Using r2SCAN in the unnamed code, we search for the pressure that gives SiS2 (I-42d) a lattice parameter c of 8.802 Å, within 0.010 Å. Calculations were possible only at 0, 1.5, 3 and 6 GPa.

The first run, at 0 GPa, gives 8.696 Å.
With the first run at an extreme setting and its value too low, every remaining setting lies on one side of it. Of these, we take 1.5 GPa next, and it gives 8.728 Å.
A linear estimate from the last two runs puts the target near 5.0 GPa, so we run at 6 GPa, the closest setting available, and get 8.956 Å.
A straight line through the last two runs reaches the target at about 3.0 GPa. The nearest available setting is 3 GPa, which gives 8.797 Å.
The result is within the tolerance, so the search is complete after four runs in total.